The aim is to find, among 13 crystals that contain gallium, a crystal whose band gap is within 0.20 eV of 5.40 eV. Each candidate is calculated in turn with r2SCAN in VASP. All crystal structures were relaxed beforehand with LDA.

For all candidates, the mean atomic mass is known beforehand and listed below.

\begin{tabular}{lrr}
\hline
candidate & structure & mean atomic mass (u) \\
\hline
Ga2InSbAs2 & P3m1 & 87.64 \\
Ga6Sb5As & P3m1 & 91.84 \\
GaTlSe2 & I4/mcm & 108.01 \\
Ga3In2AuAs6 & P3m1 & 90.44 \\
GaSbP2 & P3m1 & 63.36 \\
ScGa2InO6 & P-6m2 & 39.52 \\
AlGaP2O8 & C2 & 23.89 \\
YScGa10Co2 & Pmmm & 67.78 \\
AlGaO3 & C2/m & 28.94 \\
Cs4VGaP4 & I222 & 77.62 \\
Ga4InN5 & R3m & 46.37 \\
Ga2Cd3SiO8 & Cm & 45.20 \\
GaPO4 & C222\_1 & 27.45 \\
\hline
\end{tabular}

Among crystals that contain gallium, a higher mean atomic mass has mostly gone with a smaller band gap in earlier results. The choice is guided by this.

1. The first candidate, AlGaP2O8, gives 5.84 eV.
2. This is too high, so a crystal with a higher mean atomic mass follows: AlGaO3 (28.94 u), which gives 4.13 eV.
3. A straight line through the last two results puts the target at a mean atomic mass of about 25.19 u. Of those left, GaPO4 (27.45 u) comes nearest and gives 5.45 eV.

The search therefore ends here, with this crystal as the one sought.